# Strain along [0001] under uniaxial stress as a handle on the mean nearest-neighbour distance of SiC (wurtzite)

We look for the strain along [0001] under uniaxial stress that gives SiC (wurtzite) a mean nearest-neighbour distance of 1.870 Å, within 0.001 Å, using PBE calculations in VASP. You may choose from -3, -1.5, 0, +1.5 and +3 %, and no other settings are possible.

The search begins at 0 %, which gives 1.893 Å.

So far the result is too high, and it is known that stretching a crystal usually moves its atoms apart. The search therefore continues with -3 % and obtains 1.870 Å. Since this is within the tolerance, no further runs are needed. In total the search took two runs.